Biaxial strain in the (100) plane and the minimum direct gap of ZrGe3O8 (C222)

The task is to locate the biaxial strain in the (100) plane for which the minimum direct gap of ZrGe3O8 (C222) equals 4.377 eV, with a tolerance of 0.009 eV. All runs use HSE06@PBE in GPAW. The crystal structures were relaxed beforehand with PBEsol. Runs can be carried out at -3, -2, -1 and 0 %, and at no other settings.

A first calculation is made at 0 % and gives 4.303 eV. Because the opening run at the extreme end of the range already produced a value below the target, the search could move in one direction only. At -2 % the result was 4.434 eV. According to a linear estimate from the last two runs, the target lies at about -1.1 %. A run at the nearest available setting, -1 %, gives 4.375 eV. With this value inside the tolerance, no further runs are needed.